Which of these 9 crystals of space group Pmm2 that contain tungsten has a bulk modulus of 323 GPa, within 4 GPa? We'll check them one by one, using r2SCAN in the unnamed code.

Each candidate has a known volume per atom from earlier calculations. They are listed below.

| candidate | volume per atom (Å³) |
|---|---|
| PtRuW2 | 15.0 |
| PtIrW2 | 15.0 |
| TiWC2 | 10.6 |
| AgPtW2 | 15.7 |
| RuW2MoC4 | 10.2 |
| AgIrWMo | 15.3 |
| TaW2MoC4 | 10.6 |
| AgIrW2 | 15.4 |
| VW2MoC4 | 10.1 |

We look at earlier results for crystals of space group Pmm2 that contain tungsten. Those with a larger volume per atom mostly show a lower bulk modulus. So we choose with that in mind.

The first run is AgIrW2, and it gives 285 GPa.

Below target. Next is PtRuW2, whose volume per atom is smaller, at 15.0 Å³. We get 322 GPa.

That matches 323 GPa. This is the one. It took two runs.